To identify a crystal with a density of 12.0 g/cm³ (tolerance 0.3 g/cm³) among 11 crystals that contain platinum, PBEsol calculations were run in Quantum ESPRESSO for one candidate at a time. For all candidates, the mean atomic mass had been determined previously. The values are listed below.

```
candidate      structure  mean atomic mass (u)
Rb2PtBr6           Fm-3m                 93.94
Ti2CuPt             P4mm                 88.59
MnFe3Co2Pt2         Pmmm                 91.31
CoPd2PtSi4            Pm                 72.40
Sr3Pt2O7            C2/m                 63.75
FeCo3Ni3Pt         P-4m2                 75.48
ZnNiPt2           P4/mmm                128.56
NiPtSi4             R-3m                 61.02
Pt7Si4              Imm2                134.35
CuPtSn2            P-3m1                124.01
Ti2CoCu2Pt2Ru       Pmmm                 96.62
```

Earlier results for crystals that contain platinum had shown a tendency for those with a higher mean atomic mass to have a higher density as well, and the search made use of this.

The initial candidate, Ti2CuPt, gave a density of 10.0 g/cm³. Since the value fell short of the target, the next candidate had a higher mean atomic mass. This was Ti2CoCu2Pt2Ru (96.62 u), which gave 12.2 g/cm³. This value agreed with the target of 12.0 g/cm³ within the tolerance, and the crystal was taken as the one sought.